### Dependence of the density of Al2GaBN4 (Pm) on pressure

This section determines, by PBE calculations in the unnamed plane-wave code, the pressure for which the density of Al2GaBN4 (Pm) is 4.308 g/cm³, within 0.010 g/cm³. Results may be obtained at 0, 3, 6 and 12 GPa, but not at intermediate or other settings.

The search begins at 3 GPa, where the result is 4.148 g/cm³. At this stage the result was too low. It is known that pressure raises the density. Accordingly, the search moved to 6 GPa, where the calculated value was 4.204 g/cm³. The straight line through the two most recent points crosses the target at about 11.6 GPa. A run at 12 GPa, the nearest available setting, gives 4.309 g/cm³. As this is within the tolerance of the target value, no further runs were made. The search required three runs.